This entry records a search over biaxial strain in the (0001) plane for ZrSnSeS3 (P3m1). The target is a volume per atom of 23.96 Å³, within 0.04 Å³, and each run is an r2SCAN+D3(BJ) calculation in VASP. The available runs cover -0.75, 0, +0.75 and +1.5 % and nothing in between.

At 0 % the result is 23.68 Å³.

At this point the value was too low, and it is known that stretching a crystal usually gives it more volume. Following that, I tried +0.75 %, which gave 23.93 Å³. So the answer is +0.75 %, where the value is 23.93 Å³, close enough to 23.96 Å³. I needed two runs.